This section searches 10 crystals of space group Pmmm that contain silicon for one with a volume per atom of 15.3 Å³ within 0.1 Å³. Each candidate's volume per atom is calculated in turn with PBEsol, using Quantum ESPRESSO 7.5.

The mean atomic mass is already known for every candidate and is listed below.

| candidate | mean atomic mass (u) |
|---|---|
| ZrTi2TaSi4 | 60 |
| Co3NiSi8 | 38 |
| Si3GeO8 | 24 |
| Ti2Nb2PdSi3 | 59 |
| Ti2VWSi4 | 55 |
| Ti2NbVPdSi3 | 54 |
| TiNbV2Si4 | 44 |
| ZrTiV2Si4 | 44 |
| Ti3TaSi4 | 55 |
| HfTi3Si4 | 54 |

The choice is guided by earlier results for crystals of space group Pmmm that contain silicon, in which a higher mean atomic mass usually accompanies a larger volume per atom.

1. Starting with Ti2Nb2PdSi3 gives a volume per atom of 14.8 Å³.
2. With the value below the target, a candidate with a higher mean atomic mass is needed, and ZrTi2TaSi4 (60 u) gives 15.3 Å³.

The result is within tolerance of the target, which identifies this as the crystal sought.